The density of AlB2N3 (Cm) depends on the pressure. The aim is a value of 2.88 g/cm³, within 0.01 g/cm³. The runs use r2SCAN+rVV10 in VASP 6.6.1. Calculations are available only at 0, 3, 6 and 12 GPa.

The search starts at 0 GPa. The result is 2.83 g/cm³. A result that is too low calls for a change of setting. The change is chosen because pressure raises the density. 6 GPa is taken next. It yields 2.93 g/cm³.

A linear estimate from the last two runs puts the target near 3.0 GPa. The closest setting that can be used is 3 GPa. The run there gives 2.88 g/cm³. This is within the tolerance. The search ends here.